Calculations with rev-vdW-DF2 in VASP were used to find the biaxial strain in the (001) plane at which CsTlCl3 (Fm-3m) has a band gap of 0.873 eV, within 0.020 eV. Before these calculations, the structures were relaxed with r2SCAN. Calculations are restricted to the settings -3, -2, -1 and 0 %, and no others can be run.

A value of 0.963 eV was obtained from the first run, at 0 %. Since the first run already used an extreme setting and its value came out too high, the search could only continue in one direction. The next run was made at -2 %, which gave 0.762 eV. A straight line through the last two runs reaches the target at about -0.9 %. The nearest available setting, -1 %, was run next and gave 0.866 eV. With this result the target of 0.873 eV is reached within the tolerance, and the search was ended after three runs.